### Finding the pressure that gives BaS (rock salt) a target volume per atom

Which pressure brings the volume per atom of BaS (rock salt) to 30.90 Å³, within 0.20 Å³? The answer is sought with PBEsol in Quantum ESPRESSO 7.5. Calculations are available only at the following settings: 0, 1.5, 3 and 6 GPa.

Starting at 3 GPa, the run gives 30.14 Å³. The value so far is too low. Since pressure lowers the volume per atom, the next run moves to 0 GPa, which gives 31.89 Å³. A straight line through the last two runs reaches the target at about 1.7 GPa. The nearest available setting is 1.5 GPa, which gives 30.95 Å³. Here the result meets the tolerance, and the search ends.